Among 13 crystals of space group Pmmm, one was sought with a maximum zone-centre phonon frequency without LO shift of 176.85 cm⁻¹, within 10.00 cm⁻¹. The PET-OMat-S calculations, run in UPET 0.3.1, took one candidate at a time.

Below are the candidates together with their mean nearest-neighbour distance, as found in earlier calculations.

```
candidate    mean nearest-neighbour distance (Å)
Y3Sc4AlN8                                 2.2490
Ce4CdCu2Au                                2.9470
Mg2Cd2Te3Se                               2.9285
Zn2NiCu                                   2.5549
Al4CoNi2Ru                                2.5133
TiNbAl2                                   2.8207
CsGeI2Cl                                  3.0897
MnFe2Ni                                   2.4857
Mn2FeNi3                                  2.5115
CoRu7                                     2.6080
Nb3Al5                                    2.7505
Ta2ZnPb                                   2.8537
Co3Ni2Ru                                  2.4577
```

The choice of candidates drew on a pattern seen earlier in crystals of space group Pmmm: where the mean nearest-neighbour distance was larger, the maximum zone-centre phonon frequency without LO shift was mostly lower.

The calculation for Mg2Cd2Te3Se, the first candidate, gave 202.43 cm⁻¹. That was too high, so the next candidate had a larger mean nearest-neighbour distance: Ce4CdCu2Au, with 2.9470 Å. It gave 171.89 cm⁻¹. That was close enough to 176.85 cm⁻¹, so this crystal was the one the search had been looking for. It took two runs.